We seek the pressure at which the volume per atom of CaO (rock salt) comes to 13.2 Å³, within 0.1 Å³. Each run is a calculation with PBEsol in VASP 6.6.1. Only the settings 0, 4, 8 and 12 GPa can be computed.

The first run, at 0 GPa, gives 13.6 Å³. The value so far is too high. It is known that pressure lowers the volume per atom. The next setting is therefore 8 GPa, on the side this points to. It gives 12.8 Å³. A linear estimate from the last two runs puts the target near 4.0 GPa. We run at 4 GPa, the closest available setting, and obtain 13.2 Å³. This value is close enough to the target of 13.2 Å³. No further run is needed.